Finding a chosen transverse speed of sound among crystals that contain antimony

Target: a transverse speed of sound of 2.38 km/s, within 0.07 km/s, for one of 15 crystals that contain antimony. Calculations are done one at a time with PBEsol in the unnamed code.

Known volume per atom values for the candidates, from earlier calculations:

| candidate | structure | volume per atom (Å³) |
|---|---|---|
| Ba2ScSbO6 | P4/mmm | 13.8 |
| ScSbO3 | R3m | 14.5 |
| Al3SbAsP | P3m1 | 24.0 |
| BiSbAs2O8 | Pm | 14.7 |
| Sr2MgSb2 | Cmc2_1 | 33.0 |
| PtSnSb | Pmn2_1 | 23.1 |
| AlGa2Sb3 | I-4m2 | 28.8 |
| Al2Ga4Sb3P3 | P3m1 | 24.4 |
| Al6SbAs3P2 | P3m1 | 23.0 |
| IrSb3 | Im-3 | 25.0 |
| Li2NbSbO6 | R-3 | 10.5 |
| AlGa2In2Sb5 | R3m | 31.1 |
| NaLi2Lu3Rh3Sb3 | Imm2 | 17.5 |
| Na2LiLu3Rh3Sb3 | Imm2 | 18.0 |
| In2SbP | P3m1 | 29.8 |

Guide for the choice: in earlier results for crystals that contain antimony, a larger volume per atom mostly comes with a lower transverse speed of sound. Run 1 is Ba2ScSbO6. Result: 3.82 km/s. The result is above target. Next comes AlGa2Sb3, whose volume per atom is larger at 28.8 Å³, and it gives 2.44 km/s. It meets the target of 2.38 km/s. This is the crystal sought.